**Matching a wanted net spin moment per atom among crystals of space group Fm-3m**

We have 13 crystals of space group Fm-3m and want one with a net spin moment per atom of 0.39 μB, give or take 0.06 μB. Each candidate gets its own PBEsol calculation in GPAW. The structures come from an earlier relaxation with PBE. Earlier calculations already give the density of states near the Fermi level of each candidate, listed below.

\begin{tabular}{lr}
\hline
candidate & DOS within 0.2 eV of the Fermi level (states/eV per atom) \\
\hline
TaRuPb2O6 & 0.4 \\
Ba2TaRuO6 & 0.4 \\
Mg7Mn & 0.7 \\
Ba2RuSnO6 & 0.5 \\
GaFe3 & 0.9 \\
Sr2ZnReO6 & 0.4 \\
Fe3Pb & 1.0 \\
Cd2CoTeO6 & 0.6 \\
Ba2LaIrO6 & 0.4 \\
Fe3Sn & 0.9 \\
Sr2MgReO6 & 0.4 \\
Cs2NaMnF6 & 0.5 \\
La2TiCoO6 & 0.5 \\
\hline
\end{tabular}

The search draws on a trend in earlier results for crystals of space group Fm-3m. Those with a higher density of states near the Fermi level mostly show a larger net spin moment per atom.

First up is La2TiCoO6, yielding 0.29 μB. That is too low, so we pick a crystal with a higher density of states near the Fermi level: Cd2CoTeO6, with 0.6 states/eV per atom. It gives 0.32 μB. To raise the value, we try Mg7Mn, with a density of states near the Fermi level of 0.7 states/eV per atom, which is higher. It returns 0.45 μB. This crystal fits the target, and the search finishes after three runs.